Which of 9 crystals of space group I-4m2 that contain sulfur has a formation energy of −0.516 eV/atom, to within 0.020 eV/atom? To answer this, the formation energy is calculated candidate by candidate with PET-OMAD-S, using UPET.

Earlier calculations provide the mean nearest-neighbour distance for every candidate, and these values are collected in the table below.

```
candidate   mean nearest-neighbour distance (Å)
Mg2Zn2CdS5                                2.386
Zn5Se2S3                                  2.358
ZnHg2SeS2                                 2.463
Hg5Se2S3                                  2.579
Zn5SeS4                                   2.335
MgHg2S3                                   2.494
InGeSbS4                                  2.641
Zn3TeS2                                   2.391
Cd5Se2S3                                  2.559
```

In earlier results for crystals of space group I-4m2 that contain sulfur, those with a larger mean nearest-neighbour distance have mostly shown a higher formation energy too, and the selection of candidates relies on this.

1. The search starts with Zn5SeS4, whose formation energy is calculated to be −0.793 eV/atom.
2. Because the last result is too low, we move to ZnHg2SeS2, whose mean nearest-neighbour distance of 2.463 Å is larger. The calculation yields −0.378 eV/atom.
3. From the last two results on a straight line, the target lies at about 2.420 Å in mean nearest-neighbour distance. The run on Zn3TeS2 (2.391 Å) gives −0.637 eV/atom.

The search ends here without a match. Judging from the results so far and the rule that guided the selection, the sought crystal should have a mean nearest-neighbour distance between 2.391 Å and 2.463 Å, yet none of the untried candidates falls within that interval. The closest result was that of Zn3TeS2, with −0.637 eV/atom.